Which crystal, of 14 crystals that contain barium, reaches a bulk modulus of 49.3 GPa, within 5.0 GPa? Candidates are calculated singly with SevenNet-l3i5 in SevenNet.

Each candidate's volume per atom is already known from earlier calculations, as listed below.

```
candidate    structure  volume per atom (Å³)
Ba2Sr2P2O       I4/mmm                  28.8
BaPd2AsP          P4mm                  22.4
Ba3Zr2HfO9        Cmmm                  15.2
Ba2NbFeO6       P4/mmm                  14.0
Ba2ZrHfO6       P4/mmm                  15.1
Ba2CeNbO6       P4/mmm                  16.3
BaSr2O3          P-3m1                  19.0
BaSrZr2O6        Fm-3m                  15.1
BaAl4Si3        P4/mmm                  21.6
Ba2CoNiSe4        P4mm                  24.7
Ba3SrMn4O12      P-3m1                  13.2
Ba2ScZrO6        Fm-3m                  15.2
BaSrTiSnO6        Pmm2                  13.6
BaCa4Si3        P4/mmm                  30.1
```

For crystals that contain barium, earlier results link a larger volume per atom to a lower bulk modulus in most cases, which helps pick the next candidate. The search starts with Ba3Zr2HfO9, which gives 151.4 GPa. Since the value is too high, BaCa4Si3 is tried next for its larger volume per atom of 30.1 Å³. It gives 37.7 GPa. By a straight line through the two latest results, the target lies near a volume per atom of 28.6 Å³. Ba2Sr2P2O, at 28.8 Å³, is nearest and gives 45.3 GPa. That matches 49.3 GPa within the tolerance. The search stops after three runs.